Among 15 crystals that contain oxygen, a crystal with a cohesive energy of 2.55 eV/atom (tolerance 0.07 eV/atom) was sought. Each candidate was calculated in turn with Hartree-Fock in VASP. Before these calculations, all structures were relaxed with r2SCAN.

The mean atomic mass of each candidate was already known and is listed below.

| candidate | mean atomic mass (u) |
|---|---|
| Be4S3O (P-43m) | 18.5 |
| SrPbO2 (P4/mmm) | 81.7 |
| SeO3 (R-3c) | 31.7 |
| BaBiAsO6 (P312) | 57.5 |
| MgAs2O6 (C2/m) | 30.0 |
| AlAgO2 (P3m1) | 41.7 |
| Al2O3 (Cmc2_1) | 20.4 |
| CaBiAsO6 (P312) | 46.7 |
| Ba2SiO4 (I4/mmm) | 52.4 |
| ZnGeO3 (R3c) | 37.2 |
| Ca2SiGeO6 (Fm-3m) | 27.7 |
| LiAlO2 (R3m) | 16.5 |
| AlSbO3 (R3m) | 39.3 |
| SrBiAsO6 (P312) | 51.9 |
| SrZn2O3 (Immm) | 44.4 |

Previous results for crystals that contain oxygen had shown that a higher mean atomic mass was mostly accompanied by a lower cohesive energy, and the next pick was based on this.

Run one was done for SrBiAsO6 and gave 1.91 eV/atom. With the result too low, the search moved to a lower mean atomic mass: AlAgO2 (41.7 u), which gave 3.16 eV/atom. The last two results, joined by a straight line, indicated a mean atomic mass of roughly 46.7 u. The next candidate was CaBiAsO6 (46.7 u), giving 1.92 eV/atom. By linear estimate, the target corresponded to a mean atomic mass of about 44.2 u. SrZn2O3 was the closest remaining match at 44.4 u and gave 2.54 eV/atom. The result met the target of 2.55 eV/atom within the tolerance, so this was the crystal being sought.